HSE06@PBE calculations in GPAW 26.7.0 are used to find the biaxial strain in the (111) plane at which AlN (zinc blende) has a minimum direct gap of 5.16 eV, to within 0.03 eV. The crystal structures had been relaxed with PBEsol before these calculations. Calculations can be done at 0, +0.75, +1.5 and +2.25 % only.

The first run, at 0 %, gives 5.51 eV.

With the first run at one end of the range and its value too high, there is only one direction left to search. +0.75 % comes next and yields 5.33 eV.

From a linear estimate, the target lies at about +1.46 %. Running the nearest setting, +1.5 %: 5.15 eV.

This meets the target within the tolerance, and no further runs are needed.